This search runs through 11 crystals that contain germanium one by one. It stops at a formation energy of 0.40 eV/atom, within 0.10 eV/atom. All calculations use PBE in the unnamed code. Known values of the volume per atom, from earlier calculations, are as follows:

| candidate | volume per atom (Å³) |
|---|---|
| Co3Ni5Si3Ge5 (Pm) | 13.0 |
| Ge3Sn3N8 (R3) | 13.5 |
| Si3GePb2 (F222) | 22.5 |
| V2CoNiSiGe (I2_12_12_1) | 13.8 |
| GeBi2Te2S2 (Imm2) | 34.0 |
| Ti5Ge3 (P6_3/mcm) | 16.2 |
| ZrHfGe2O8 (C222) | 12.7 |
| TiGe (zinc blende) | 25.0 |
| NiPd2PtGe4 (Pm) | 16.0 |
| HfSiGeSnO8 (Cm) | 12.0 |
| Co4GeSn (P-6m2) | 12.8 |

The choice is guided by earlier results for crystals that contain germanium. There, a larger volume per atom usually means a higher formation energy.

First up: Co3Ni5Si3Ge5, with a calculated formation energy of -0.36 eV/atom. The result falls short of the target. So the search moves to a larger volume per atom, picking Ti5Ge3 (16.2 Å³). The result is -0.70 eV/atom. The rule of thumb fails for Ti5Ge3. The result moved away from the target. The volume per atom is only a partial guide. To raise the value, the next candidate has a larger volume per atom. This is TiGe at 25.0 Å³, giving 0.42 eV/atom. This is the crystal sought. The search ends after three runs.